Search among crystals that contain magnesium for a wanted minimum direct gap

The task was to find which of 10 crystals that contain magnesium had a minimum direct gap of 1.345 eV, within 0.070 eV. The minimum direct gap was calculated with LDA (VWN) in FLEUR MaX-R8.1 for one candidate at a time. Before these calculations, the structures were relaxed with PBEsol. The known mean atomic mass of each candidate is given below.

| candidate | mean atomic mass (u) |
|---|---|
| MgCd2Se3 (P3m1) | 81 |
| Mg3ZnO4 (Pmm2) | 25 |
| MgZn2SeS2 (P3m1) | 50 |
| MgZn2Te3 (I-4m2) | 90 |
| Mg6ZnS7 (R-3m) | 31 |
| CaMg2Sb2 (P-3m1) | 66 |
| Mg2FeH6 (Fm-3m) | 12 |
| MgZnO2 (C2/m) | 30 |
| MgRh2O4 (spinel) | 42 |
| MgBr2 (rutile) | 61 |

The choice of the next candidate followed earlier results for crystals that contain magnesium, in which a higher mean atomic mass was mostly accompanied by a smaller minimum direct gap.

The calculation for the first candidate, MgZn2SeS2, gave 1.621 eV.

With the result too high, we chose MgBr2, whose mean atomic mass of 61 u was higher. Its calculation gave 2.931 eV.

MgBr2 did not follow the rule of thumb, and its result ended further from the target. The mean atomic mass therefore did not fully decide the outcome, and we carried on. Because the last result was too high, MgZn2Te3, with a higher mean atomic mass of 90 u, was calculated next and gave 1.323 eV.

With this result close enough to 1.345 eV, the search among the crystals was complete.